Among 13 crystals that contain zirconium, we look for one with a volume per atom of 11.20 Å³, to within 0.30 Å³. Candidates are calculated one after another with PET-OMat-S in UPET.

The following table gives the known mean atomic mass for every candidate.

| candidate | mean atomic mass (u) |
|---|---|
| Zr2HfVO8 (Pmm2) | 44.99 |
| ZrHf2NiSi4 (Pm) | 77.40 |
| Zr2TiMoSi8 (P2) | 45.91 |
| Sr2ZrSnO6 (P4/m) | 48.12 |
| Zr2HfCN2 (C2/m) | 66.83 |
| ZrCuAgS3 (Cmcm) | 59.80 |
| Zr2PN (R-3m) | 56.86 |
| MgZr11Si8 (P4/m) | 62.62 |
| ZrTi2VSi6Ge2 (C222) | 45.97 |
| Sc5ZrGaTe2 (Amm2) | 71.21 |
| ZrHf2Al3Ni3 (Amm2) | 78.36 |
| Zr3TiO8 (I-42m) | 37.46 |
| ZrNiSi2Ge2 (C2) | 58.56 |

Guide for the search: in earlier results for crystals that contain zirconium, a higher mean atomic mass mostly came with a larger volume per atom.

1. First comes Zr2TiMoSi8, whose volume per atom is 15.19 Å³.
2. This is too high, so the next candidate has a lower mean atomic mass: Zr3TiO8, at 37.46 u. It gives 11.32 Å³.

The search ends with Zr3TiO8, whose value of 11.32 Å³ meets the target of 11.20 Å³.